Which of 8 crystals of space group Fmm2 that contain sulfur has a longitudinal speed of sound of 4.282 km/s, within 0.050 km/s? I calculate the longitudinal speed of sound with PET-OMat-S in UPET, one candidate at a time.

I start from the mean nearest-neighbour distance of each candidate, known from earlier calculations:

| candidate | mean nearest-neighbour distance (Å) |
|---|---|
| MgZnCd2Se2S2 | 2.4756 |
| MnCu2SnSe2S2 | 2.3773 |
| Rb2Pt3Se2S2 | 2.6993 |
| Na3SbSe2S2 | 2.6154 |
| Zn2Cd2Se3S | 2.4799 |
| Zn2Cd2SeS3 | 2.4404 |
| GaAgHg2Se2S2 | 2.4652 |
| Cu2HgGeTe2S2 | 2.4459 |

Earlier results for crystals of space group Fmm2 that contain sulfur show that those with a larger mean nearest-neighbour distance mostly have a lower longitudinal speed of sound. I use this to guide my choice.

First I calculate Cu2HgGeTe2S2, which gives 3.606 km/s.

Since the value is too low, I choose a crystal with a smaller mean nearest-neighbour distance, namely MnCu2SnSe2S2 at 2.3773 Å. Its result is 4.263 km/s.

So this is the crystal the search was after, and I stop here.